Biaxial strain in the (10-10) plane needed for a given maximum zone-centre phonon frequency without LO shift in GaSb (wurtzite)

This search varies the biaxial strain in the (10-10) plane for GaSb (wurtzite). The target is a maximum zone-centre phonon frequency without LO shift of 221.25 cm⁻¹, give or take 0.50 cm⁻¹. The calculations use PET-OMAD-S in UPET. Runs are possible only at -3, -2, -1 and 0 %.

The first run, at -3 %, gives 225.54 cm⁻¹.

The first run sat at the edge of the available settings. Its value came out too high. All remaining candidates lie on one side, and -2 % is next. It yields 220.98 cm⁻¹.

This is close enough to the target of 221.25 cm⁻¹. The search is complete.